Using GPAW with MS2, we determine the pressure at which the density of HfC (zinc blende) comes to 10.26 g/cm³, allowing a tolerance of 0.03 g/cm³. Runs are limited to 0, 4, 8 and 12 GPa, and no intermediate settings are available.

The first run, at 0 GPa, gives 10.02 g/cm³. Physically, pressure raises the density. As the value so far is too low, the next run was made with 8 GPa, which yields 10.47 g/cm³. A linear estimate from the last two results places the target near 4.3 GPa. We therefore run at 4 GPa, the closest available setting, and obtain 10.25 g/cm³. This lies within the tolerance, and the search is complete after three runs in total.